Which of 15 crystals of two elements has a minimum direct gap of 6.020 eV, within 0.300 eV? To answer this, the minimum direct gap is calculated candidate by candidate at the HSE06@PBE level using GPAW. The crystal structures had previously been relaxed with PBEsol. Known values of the mean atomic mass for all candidates are summarised as follows.

| candidate | mean atomic mass (u) |
|---|---|
| Si7Sn (Cm) | 39.4 |
| BeS (rock salt) | 20.5 |
| Si3N4 (P31c) | 20.0 |
| MgBr2 (rutile) | 61.4 |
| K2S (Pnma) | 36.8 |
| SiC (P-6m2) | 20.0 |
| Au2S (Pn-3m) | 142.0 |
| MgTe (rock salt) | 76.0 |
| NaS (P6_3/mmc) | 27.5 |
| SnO2 (Pccn) | 50.2 |
| ZnO (zinc blende) | 40.7 |
| BeF2 (fluorite) | 15.7 |
| PbSe (zinc blende) | 143.1 |
| MgF2 (rutile) | 20.8 |
| CO2 (C222_1) | 14.7 |

In the case of crystals of two elements, earlier work shows that a higher mean atomic mass is largely associated with a smaller minimum direct gap, and the search is steered accordingly.

The search starts with BeS, yielding 5.429 eV. Since the result lies below the target, the next candidate should have a lower mean atomic mass. The choice is CO2 (14.7 u), giving 9.383 eV. With the value too high, a higher mean atomic mass is sought, and Si3N4 (20.0 u) is selected. It returns 6.197 eV. Agreement with 6.020 eV is achieved within the tolerance, identifying this crystal as the one sought.